# A search for a target mean nearest-neighbour distance of TiSnPb2O6 (Amm2) by adjusting the biaxial strain in the (001) plane

The aim is to find the biaxial strain in the (001) plane at which the mean nearest-neighbour distance of TiSnPb2O6 (Amm2) reaches 2.042 Å, within 0.001 Å. Calculations with PET-OMAD-S in UPET are used to answer this. The choice is limited to -1, -0.5, 0, +0.5 and +1 %, because runs were possible only at these settings.

The first run, at 0 %, gives 2.044 Å. Up to this point the value was too high. It is known that stretching a crystal usually moves its atoms apart, so the search moved to -1 % and obtained 2.037 Å. A straight line through the last two runs reaches the target at about -0.29 %. The nearest available setting is -0.5 %, which gives 2.042 Å. The run at -0.5 % gives 2.042 Å, which meets the target of 2.042 Å. In total, three runs were needed.